**Target electron affinity for Si (diamond): scan of thickness of a hydrogen-capped film with (110) faces**

Which thickness of a hydrogen-capped film with (110) faces gives Si (diamond) an electron affinity of 3.453 eV within 0.030 eV? Runs with PBEsol in GPAW 26.7.0 answer this. The available settings are limited to 3.8, 5.8, 7.7 and 9.6 Å.

Starting at 7.7 Å, the result is 3.624 eV. Too high, direction unknown from one run. Second run at 5.8 Å gives 3.443 eV. The search is complete after two runs, as this result lies within tolerance.